Among 11 films with (10-10) faces, a crystal with an electron affinity of 2.7 eV, within 0.1 eV, is sought. Candidates are calculated one after another with HSE06@PBE, using GPAW 26.7.0. The underlying structures are those obtained from an earlier relaxation with PBEsol. Values of the band gap from earlier calculations are available for all candidates and are collected below.

| candidate | crystal structure | film | band gap (eV) |
|---|---|---|---|
| AlGa3In2N6(10-10) | P31m | 14.8 Å | 2.40 |
| SiGe(10-10) | wurtzite | 16.9 Å, H-capped | 1.26 |
| BeO(10-10) | wurtzite | 9.3 Å | 7.31 |
| BN(10-10) | wurtzite | 13.2 Å | 5.31 |
| LuF3(10-10) | P-3m1 | 16.5 Å | 9.84 |
| LiAgCl2(10-10) | R-3m | 4.3 Å | 2.97 |
| Pb6SeS5(10-10) | P-3m1 | 7.3 Å | 1.50 |
| SiGe3(10-10) | P6_3mc | 6.9 Å, H-capped | 1.68 |
| Al5GaN6(10-10) | P31m | 4.7 Å | 3.16 |
| Ga3As2P(10-10) | P6_3mc | 3.4 Å | 2.62 |
| Al3In3SbAs3P2(10-10) | P31m | 18.6 Å | 1.65 |

Earlier results for films with (10-10) faces show that those with a larger band gap mostly have a smaller electron affinity. This guides the choice of candidates.

Beginning with AlGa3In2N6(10-10), the calculation yields an electron affinity of 3.9 eV.

This is above the target, so a crystal with a larger band gap is taken next. The choice is BN(10-10), whose band gap is 5.31 eV, and it gives 2.0 eV.

This is below the target, so a crystal with a smaller band gap is taken next. The choice is Al5GaN6(10-10), whose band gap is 3.16 eV, and it gives 3.1 eV.

The search was closed after three runs. The range in which the sought band gap should lie, 3.16 eV to 5.31 eV, was inferred from the accumulated results and the guiding rule. No untried candidate falls within it. The closest result was 3.1 eV, obtained for Al5GaN6(10-10).